The question was at which pressure the density of OsB2 (Pmmn) reached 13.048 g/cm³, within 0.020 g/cm³. We answered it with r2SCAN calculations in VASP. The answer had to come from runs at 0, 4, 8 and 12 GPa. Those were the only settings allowed.

The search began at 0 GPa, which gave 12.753 g/cm³. Pressure raises the density. The value so far was too low, so this fixed the side to search. We ran 4 GPa and obtained 12.907 g/cm³.

From the last two runs, a straight line gave about 7.7 GPa. We took 8 GPa, the closest available. It gave 13.056 g/cm³. The target was 13.048 g/cm³, and this result fell within the tolerance. The search ended.